### Choice of pressure for a set lattice parameter a of Rh (fcc)

The question is at which pressure the lattice parameter a of Rh (fcc) reaches 3.8324 Å, within 0.0060 Å. Calculations with GFN1-xTB in tblite answer it. The permitted settings are 0, 5, 10 and 15 GPa. Runs at other settings are not possible.

The first run, at 0 GPa, gives 3.8487 Å. The result up to now is too high. The relevant fact is that pressure usually shortens the lattice parameters. This points toward 5 GPa. At 5 GPa the value is 3.8173 Å. No available setting meets the target of 3.8324 Å. The two neighbouring settings 0 GPa and 5 GPa bracket it. Both results fall outside the tolerance. The nearest is 5 GPa, which gives 3.8173 Å. Linear interpolation puts the target near 2.6 GPa.